The aim is to find, among 11 crystals of space group P-4m2, one with a minimum direct gap of 2.90 eV to within 0.09 eV. Candidates are calculated one after another using rSCAN in GPAW 26.7.0. For the relaxation of the structures, which was done first, PBEsol was used.

Known values of the mean atomic mass for all candidates appear in the table below.

```
candidate   mean atomic mass (u)
Al2Ga3InP6                  47.0
ScInN2                      46.9
GaAlN2                      31.2
Al3InP4                     40.0
InBN2                       38.4
ZrTiO4                      33.8
LuNbO4                      55.3
YTaO4                       55.6
InAlSb2                     96.3
GaInAs2                     83.6
Be4Te3Se                    62.2
```

Among crystals of space group P-4m2, a higher mean atomic mass has mostly gone with a smaller minimum direct gap in earlier results. The choice of candidate follows this.

For the first candidate, Be4Te3Se, the minimum direct gap comes out as 2.22 eV. Because the last result is too low, Al2Ga3InP6 is chosen next for its lower mean atomic mass, 47.0 u. It yields 1.75 eV. Against expectation from the mean atomic mass, the value for Al2Ga3InP6 lies further from the target. Other factors evidently play a part, and the search continues. Because the last result is too low, GaAlN2 is chosen next for its lower mean atomic mass, 31.2 u. It yields 3.49 eV. Joining the last two results by a straight line gives a mean atomic mass of roughly 36.6 u for the target. With a mean atomic mass of 38.4 u, InBN2 is the closest of those left, and its result is 1.14 eV. A straight line through the last two results places the target at a mean atomic mass of about 33.0 u. Of the remaining candidates, ZrTiO4 comes closest (33.8 u), and it gives 2.84 eV. That crystal meets the target of 2.90 eV, and the search stops here.